The question addressed here is what pressure gives MgTe (P4_2/mnm) a mean nearest-neighbour distance of 2.7704 Å, to within 0.0020 Å. Each step is a calculation with optB88-vdW, carried out in CP2K. The available settings are limited to 0, 0.5, 1 and 1.5 GPa.

Starting at 1 GPa, the value obtained is 2.7829 Å.

The current value is too high, and pressure usually brings the atoms closer together. The search therefore continued with 1.5 GPa, which produced 2.7706 Å. The value is accepted, being within the tolerance, and the search ends.